**Band gap among crystals that contain sulfur**

The target is a band gap of 1.1 eV, within 0.2 eV. The candidates are 10 crystals that contain sulfur. They are calculated one after the other with G0W0@PBE in ABINIT 10.8.3. Structure relaxation was done separately, with PBEsol.

Already known for all candidates is the mean atomic mass, listed here:

```
candidate	structure	mean atomic mass (u)
MgS	wurtzite	28
MgCd2SeS2	P3m1	65
ZnHgS2	P3m1	83
BaHfS3	P3m1	82
MgS	zinc blende	28
MgCd2S3	P3m1	58
SrHfS3	P3m1	72
ZnCd2S3	P3m1	64
CaHfS3	P3m1	63
Cd2HgS3	P3m1	87
```

Earlier results for crystals that contain sulfur show that a higher mean atomic mass mostly goes with a smaller band gap. This guides the choice among these candidates.

MgCd2S3 is calculated first and gives 2.7 eV. Too high. Next comes BaHfS3, whose mean atomic mass is higher at 82 u. Its result is 2.5 eV. This is too high. The next candidate should have a higher mean atomic mass. Cd2HgS3, at 87 u, gives 1.0 eV. This crystal is the one we were looking for. The search ends after three runs.